The aim is to find the pressure at which Ta2Nb2VN5 (C2/m) has a mean nearest-neighbour distance of 2.1312 Å, to within 0.0010 Å. Each trial setting is calculated with PBE using SIESTA. Runs are available at 0, 3, 6 and 9 GPa and at no other settings.

We begin at 0 GPa and obtain 2.1503 Å. The value obtained so far is too high. Since pressure usually brings the atoms closer together, the next run uses 6 GPa, which gives 2.1372 Å.

From the last two results, a linear estimate places the target at roughly 8.7 GPa. The run at 9 GPa, the nearest available setting, yields 2.1309 Å. With this result inside the tolerance, we stop after three runs.